Our goal is a crystal with a formation energy of -0.168 eV/atom, allowing 0.040 eV/atom either way. There are 10 crystals of space group P-3m1 to choose from, and each calculation, done with PET-MAD-S 1.6 in UPET, covers one of them. To guide the choice, we use the mean atomic mass, which is known for all candidates:

| candidate | mean atomic mass (u) |
|---|---|
| CuAg2Br3 | 86 |
| V3WAs4 | 80 |
| CuPtSn2 | 124 |
| LiTiS2 | 30 |
| In2CuAu | 123 |
| Ge2SnTe3 | 108 |
| TiMoN2 | 43 |
| Rb2PtSi2 | 84 |
| TiAlMoC | 46 |
| Ti3C2 | 34 |

Earlier results for crystals of space group P-3m1 show that those with a higher mean atomic mass mostly have a higher formation energy. We use this to guide the choice.

1. First up is TiMoN2, with a result of -1.152 eV/atom.
2. Being below the target, the result points to a higher mean atomic mass. For In2CuAu (mean atomic mass 123 u), the calculation gave -0.145 eV/atom.

The result is close enough, so the search can stop here with this crystal.